This search varies the biaxial strain in the (100) plane for Ta2O5 (Pmmn). The target is a strain normal to the plane of -1.19 %, give or take 0.10 %. The calculations use PBE in VASP. The settings available for runs are -2, -1, +1 and +2 %, and no others.

We start at -1 %. The result is 0.77 %. The current value is too high. The next setting follows from physics, because a crystal that is stretched in a plane usually gets thinner across it. We choose +1 %. It yields -0.76 %. A linear estimate from the last two runs points to about +1.6 %. We run at +2 %, the closest setting available. The result is -1.48 %. No setting meets the target. The results for the neighbours +1 % and +2 % bracket -1.19 %, but both miss the tolerance. The nearest is +2 %, at -1.48 %. Linear interpolation puts the target near +1.6 %.